The task was to find, among 12 crystals that contain aluminium, one whose estimated Vickers hardness was 7.3 GPa within 0.2 GPa. Candidates were calculated one at a time with MACE-MPA-0 in MACE.

Earlier calculations had given the mean nearest-neighbour distance for every candidate, as listed below.

| candidate | mean nearest-neighbour distance (Å) |
|---|---|
| Al3InSb3As (R3m) | 2.608 |
| Al3AsPN (P3m1) | 2.155 |
| Al2Ga3InN6 (Cm) | 1.942 |
| AlGaIn2Sb4 (R3m) | 2.744 |
| Al2Ga2Sb3As (P-4m2) | 2.623 |
| Al2Ga3InP6 (P3m1) | 2.395 |
| Al2SbAs (Pmn2_1) | 2.521 |
| AlGa2P2N (P3m1) | 2.180 |
| AlIn5N6 (P31m) | 2.066 |
| AlGa2InSb4 (P1) | 2.701 |
| Al3GaP2N2 (Pm) | 2.044 |
| AlGaInSb3 (Cm) | 2.712 |

For crystals that contain aluminium, a larger mean nearest-neighbour distance had mostly come with a lower estimated Vickers hardness in earlier results, so the search followed that trend.

The first candidate was AlGaInSb3, with an estimated Vickers hardness of 3.4 GPa. Since the result was too low, we chose Al2Ga3InP6, with a smaller mean nearest-neighbour distance of 2.395 Å. It gave 6.0 GPa. A straight line through the last two results put the target at a mean nearest-neighbour distance of about 2.236 Å. Of those left, AlGa2P2N came nearest, at 2.180 Å, and gave 7.3 GPa. This crystal was the one sought, which ended the search.